Among 11 crystals of three elements, we looked for one with a band gap of 1.31 eV, within 0.20 eV. The band gap was calculated with PBE+D3(BJ) in Quantum ESPRESSO 7.5, candidate by candidate. Before these calculations, the structures were relaxed with PBEsol.

The mean atomic mass was already known for every candidate. It is listed below.

| candidate | mean atomic mass (u) |
|---|---|
| AlAsO4 (I-4) | 28 |
| AsTe3H (R-3) | 92 |
| ZnCdTe2 (P3m1) | 108 |
| GaAlP2 (R3m) | 40 |
| Cu2NCl (C2) | 44 |
| Cd6Se5S (P3m1) | 92 |
| Al2SbP3 (P3m1) | 45 |
| CsKSe3 (Cm) | 82 |
| Si3GeO8 (Pmmm) | 24 |
| Ga4InSb5 (R3m) | 100 |
| MgZnO2 (Pmn2_1) | 30 |

We relied on a trend seen in crystals of three elements. Where the mean atomic mass was higher, the band gap was mostly smaller. The next candidate was picked on that basis.

First came Al2SbP3. Its band gap was 0.00 eV.

Below the target. A crystal with a lower mean atomic mass was needed. We took Si3GeO8 (24 u), which gave 3.96 eV.

A linear estimate placed the target at a mean atomic mass of about 38 u. Among the remaining crystals, GaAlP2 was closest at 40 u. It came out at 1.53 eV.

From the last two results, a straight line pointed to a mean atomic mass near 41 u. We took Cu2NCl, whose mean atomic mass was 44 u. It gave 0.00 eV.

The target window for mean atomic mass was set at 40 u to 44 u. It followed from the earlier results and the rule that guided the search. No candidate left untried had a mean atomic mass inside it. The nearest value was GaAlP2's, 1.53 eV. The search ended there.